Among 9 elemental crystals, we seek one whose bulk modulus is 190 GPa, within 8 GPa. Calculations with MS2 in VASP check the candidates one at a time.

Earlier calculations give the mean nearest-neighbour distance of each candidate. The table lists them.

```
candidate    mean nearest-neighbour distance (Å)
Sb (bcc)                                  3.2132
Cu (fcc)                                  2.5059
V (bcc)                                   2.5749
W (bcc)                                   2.7343
Pd (fcc)                                  2.7442
Au (fcc)                                  2.8793
Te (P3_121)                               2.8688
Mo (bcc)                                  2.7251
Ta (bcc)                                  2.8402
```

For elemental crystals, earlier results point one way. When the mean nearest-neighbour distance is larger, the bulk modulus is mostly lower. That helps decide which candidate to try.

We start with Au. The result is 180 GPa. That falls short. Next is Te, whose mean nearest-neighbour distance is smaller at 2.8688 Å. The calculation yields 24 GPa. Te breaks the rule of thumb. Its result is further from the target. Other things besides the mean nearest-neighbour distance matter. The search continues. To bring the value up, we need a smaller mean nearest-neighbour distance. Cu has 2.5059 Å and gives 195 GPa. That is close enough to 190 GPa. The search among the crystals ends here.